Biaxial strain in the (0001) plane and the mean nearest-neighbour distance of YSc2N3 (P-3m1)

The biaxial strain in the (0001) plane required for YSc2N3 (P-3m1) to have a mean nearest-neighbour distance of 2.307 Å, within a tolerance of 0.004 Å, is found through a series of MACE-MPA-0 calculations in MACE. Runs can be carried out at -4.5, -3, -1.5 and 0 %, and at no other setting.

Starting at 0 %, the calculation returns 2.314 Å. It is known that stretching a crystal usually moves its atoms apart. As the result so far is too high, the search moves to -1.5 %, where the value is 2.295 Å. Between the neighbouring settings -1.5 % and 0 % the result passes the target of 2.307 Å, yet neither value is within the tolerance. The best available approximation is 0 %, which gives 2.314 Å. Linear interpolation places the target at roughly -0.6 %.